Question: which of 9 crystals of space group Cmmm that contain chlorine reaches a formation energy of −1.952 eV/atom, within 0.050 eV/atom? Candidates are taken one by one and calculated with PBEsol in GPAW 26.7.0. Earlier calculations give the following values of mean nearest-neighbour distance for the candidates.

```
candidate,mean nearest-neighbour distance (Å)
Rb2Ca2BrCl5,2.859
Cs2Ca2BrCl5,2.907
Cs2SnPbBr3Cl3,3.046
KAl2TlCl8,2.505
K6BrCl5,3.232
K6ICl5,3.111
Cs2Ge2BrCl5,2.832
NiCuCl4,2.314
AlCuCl4,2.334
```

Earlier results for crystals of space group Cmmm that contain chlorine show that those with a larger mean nearest-neighbour distance mostly have a lower formation energy. This guides the choice of the next candidate. Candidate 1 is KAl2TlCl8. The calculation gives −1.484 eV/atom. Above the target. Next is Cs2Ge2BrCl5, with a mean nearest-neighbour distance of 2.832 Å, which is larger. The calculation gives −1.386 eV/atom. The result for Cs2Ge2BrCl5 moved away from the target, against the rule of thumb. So mean nearest-neighbour distance alone does not settle it, and the search goes on. Since the value lies above the target, we take K6ICl5, whose mean nearest-neighbour distance is larger at 3.111 Å. Its result is −1.917 eV/atom. The result is within the tolerance. This is the crystal we were searching for.